Using UPET with PET-OMat-S, several runs were made to find the share of Zn replaced by Mg at which ZnO (zinc blende) has a Young's modulus of 114.8 GPa, allowing a difference of 1.0 GPa. It should be kept in mind that runs are possible only at 0, 25, 50, 75 and 100 %.

At 50 %, the first calculation gives 121.5 GPa. So far the value is too high, and one run cannot tell which way to go. The second run, at 75 %, gives 128.3 GPa. Drawing a straight line through the last two results puts the target at about 25 %. The closest available setting is 25 %, and there the value is 115.1 GPa. This meets the target of 114.8 GPa within the tolerance, and the search ends.